**WSe2 (P6_3/mmc): density against biaxial strain in the (0001) plane**

The question is what biaxial strain in the (0001) plane brings the density of WSe2 (P6_3/mmc) to 9.871 g/cm³, give or take 0.020 g/cm³. It is settled by PBE+D3(BJ) calculations in VASP 6.6.1. Runs are possible only at -2.25, -1.5, -0.75 and 0 %.

First run at 0 %: the result is 9.522 g/cm³. So far the result is too low. It is known that stretching a crystal usually lowers its density. The search therefore moves to -1.5 %, which gives 9.755 g/cm³.

On a linear estimate the target lies at about -2.25 %. The nearest setting that can be used is -2.25 %. It gives 9.876 g/cm³. The result is within the tolerance. The search is complete after three runs.

Summary of every run, earliest first.

| strain (%) | density (g/cm³) |
|---|---|
| 0 | 9.522 |
| -1.5 | 9.755 |
| -2.25 | 9.876 |